### Tuning the minimum direct gap of BaTiO3 (R3m) by strain along [0001] under uniaxial stress

The question addressed here is what strain along [0001] under uniaxial stress gives BaTiO3 (R3m) a minimum direct gap of 2.223 eV, allowing a deviation of 0.030 eV. It is answered by calculations with PBE in FLEUR. The crystal structures used here had previously been relaxed with PBEsol. Runs can be carried out at -3, -1.5, 0, +1.5 and +3 % and at no other settings.

Starting at 0 %, the calculation returns 2.575 eV. As the value exceeds the target and the direction is not yet known, the next run is placed at −1.5 %. It gives 2.443 eV. A straight line through the last two runs reaches the target at about −4.0 %. The nearest available setting, −3 %, gives 2.244 eV. The tolerance is satisfied with this run, which concludes the search after three runs.

The following table gives all runs described above, in the order in which they were made.

<table>
<tr><th>strain (%)</th><th>minimum direct gap (eV)</th></tr>
<tr><td>0</td><td>2.575</td></tr>
<tr><td>−1.5</td><td>2.443</td></tr>
<tr><td>−3</td><td>2.244</td></tr>
</table>